Picking one of the crystals of space group Pmn2_1 by its mean nearest-neighbour distance

Here the question was which of 13 crystals of space group Pmn2_1 reaches a mean nearest-neighbour distance of 2.5600 Å, to within 0.0300 Å. The candidates were done one after another with PBE+D3(BJ) in GPAW 26.7.0.

Before starting, we already had the mean atomic mass for all candidates, given in the following table.

```
candidate	mean atomic mass (u)
Mo2SeS3	61
WSeC	92
In2NCl	70
VBiTe4	128
ZrPbPBr	102
WMoTe3S	116
WSe2	114
WMoTe2Se2	115
NbSbTe4	121
BiSbTe4	140
HgCdTe2	142
WMoTe4	132
WMoTe2SeS	108
```

The choice is guided by earlier results for crystals of space group Pmn2_1: in those, a higher mean atomic mass mostly came with a larger mean nearest-neighbour distance.

For the first run I took Mo2SeS3, and the result is 2.4194 Å.

This is less than the target, which points toward a higher mean atomic mass. In2NCl, with 70 u, gives 2.2153 Å.

The rule of thumb did not hold for In2NCl, whose value moved away from the target. The mean atomic mass is only part of the picture, and the search goes on. Since the value falls short, the next candidate is WMoTe2SeS, whose mean atomic mass of 108 u is higher. The result is 2.5462 Å.

This is close enough to the target of 2.5600 Å, so the search ends here, after three runs.